This memo tracks a search on VB2 (P6/mmm). The strain along [1-100] under uniaxial stress is varied until the maximum zone-centre phonon frequency without LO shift is 908 cm⁻¹ within 2 cm⁻¹. All runs use PET-OMat-S in UPET. Results can be obtained only for -1.6, -0.8, 0, +0.8 and +1.6 %.

Start at 0 %. Result: 912 cm⁻¹. That is too high. One run does not show which way to go, so a second run is made at +1.6 %. It gives 902 cm⁻¹. The last two points, joined by a straight line, hit the target near +0.64 %. Next run: +0.8 %. Result: 907 cm⁻¹. The result is close enough to 908 cm⁻¹. The search ends here, after three runs.